The question is which biaxial strain in the (0001) plane brings the volume per atom of Si (P6_3/mmc) to 20.3 Å³ within 0.1 Å³. It is answered by runs with SCAN in VASP. Runs are possible only at 0, +1, +2 and +3 %.

At 0 %, the first calculation gives 20.0 Å³. So far the value is too low. It is known that stretching a crystal usually gives it more volume. This points to +1 % as the next setting. The result is 20.3 Å³. This matches the target of 20.3 Å³ within the tolerance. The search stops here.